Biaxial strain in the (0001) plane as a control parameter for the band gap of MgCdSeS (P3m1)

This section determines which biaxial strain in the (0001) plane brings the band gap of MgCdSeS (P3m1) to 1.656 eV within 0.006 eV, using PBE in VASP 6.6.1. Calculations are available only at -0.75, 0, +0.75 and +1.5 %.

Beginning at 0 %, the calculation returns 1.642 eV.

The value falls short of the target, but one run alone does not reveal the direction to go. A second run at +0.75 % gives 1.615 eV.

The direction was wrong, so the setting is changed to -0.75 % on the other side. There the value is 1.657 eV.

This satisfies the tolerance around the target 1.656 eV, and the search concludes after three runs.

An interpolation between the calculated points puts exactly 1.656 eV at about -0.700 %.